### Progress report: searching crystals that contain aluminium for a given effective electron mass

This search covers 8 crystals that contain aluminium. The target is an effective electron mass of 0.6 mₑ, with a tolerance of 0.1 mₑ, and I calculate the candidates singly with PBE in Elk 10.4.9. Before these calculations, the structures had been relaxed with PBEsol.

Here are the known values of the minimum direct gap for the candidates, taken from earlier calculations.

```
candidate      structure  minimum direct gap (eV)
LiAlO2              R-3m                     6.59
Al4Sb3As           P-43m                     0.96
AlP          zinc blende                     3.26
Al3InAs2P2         P-4m2                     1.33
Al2AsP               R3m                     2.23
Al2SbP             P-4m2                     0.64
Al3InSb2As2        P-4m2                     0.87
LuAlP2              P3m1                     1.80
```

Earlier results for crystals that contain aluminium indicate that the effective electron mass tends to be larger when the minimum direct gap is larger, so I chose candidates with this in mind. Starting with Al3InAs2P2, I get 0.4 mₑ for the effective electron mass. The value is too low. So the next pick is AlP, whose minimum direct gap is larger, at 3.26 eV. It gives 0.3 mₑ. For AlP the value moved the wrong way, contrary to what the rule of thumb suggests. So the minimum direct gap does not decide everything, and I carry on. Since the result is too low, I moved to LiAlO2, whose minimum direct gap is larger at 6.59 eV. The result is 0.5 mₑ. This crystal meets the target of 0.6 mₑ, and I stopped the search here.